**Finding the pressure at which MgSnO2 (P4mm) has a desired minimum direct gap**

The aim was to find the pressure at which MgSnO2 (P4mm) attained a minimum direct gap of 1.856 eV within 0.020 eV. Calculations were performed with LDA in FLEUR. Prior to these calculations, the structures were relaxed with r2SCAN+D3(BJ). Only the settings 0, 2, 4, 6 and 8 GPa were available for the calculations.

At 0 GPa, the initial run resulted in 1.983 eV. With the first result too high at an end of the available range, all remaining candidates lay on a single side. 4 GPa was tried next and gave 1.779 eV. A linear estimate based on the last two runs gave about 2.5 GPa, and the next calculation was made at the nearest setting, 2 GPa. It gave 1.856 eV. This met the target of 1.856 eV within the tolerance, completing the search after three runs.